This protocol describes a search for the biaxial strain in the (0001) plane at which the density of Hf8Al4CN3 (P-3m1) equals 10.58 g/cm³ within 0.03 g/cm³. All runs use PBEsol in Quantum ESPRESSO 7.5. For this question, only the settings 0, +1.5, +3 and +4.5 % are open to us in the runs.

At +3 %, the first calculation gives 10.18 g/cm³. Known from physics: stretching a crystal usually lowers its density. With the current value too low, the search moves to +1.5 % and obtains 10.38 g/cm³. The last two runs, joined by a straight line, point to roughly 0.0 %. At 0 %, the nearest setting available, the result is 10.57 g/cm³. The result is within the tolerance, which completes the search. In total we made three runs.